Screening sheets that contain sulfur for a target ionisation energy

Aim: find among 8 sheets that contain sulfur one whose ionisation energy is 6.85 eV, within 0.03 eV. Candidates are run one by one with PBE in CP2K 2026.2. The crystal structures had been relaxed beforehand with r2SCAN+D3(BJ).

Earlier calculations give the following values of band gap for the candidates.

| candidate | form | band gap (eV) |
|---|---|---|
| W2MoS6 | 2 layers | 1.23 |
| HfSn3S8 | 2 layers | 0.83 |
| Hf2TiS6 | 2 layers | 0.63 |
| HfSeS | single layer | 0.94 |
| Hf3Se5S | single layer | 0.83 |
| WMoS4 | single layer | 1.71 |
| WMoSe2S2 | single layer | 1.62 |
| HfTiS4 | 2 layers | 0.53 |

Earlier results for sheets that contain sulfur show that those with a larger band gap mostly have a lower ionisation energy, which guides the choice here. Starting with WMoS4: 5.83 eV. That is too low, so a crystal with a smaller band gap is next: HfSn3S8, whose band gap is 0.83 eV. It gives 6.87 eV. This is the crystal we were looking for, so the search stops here.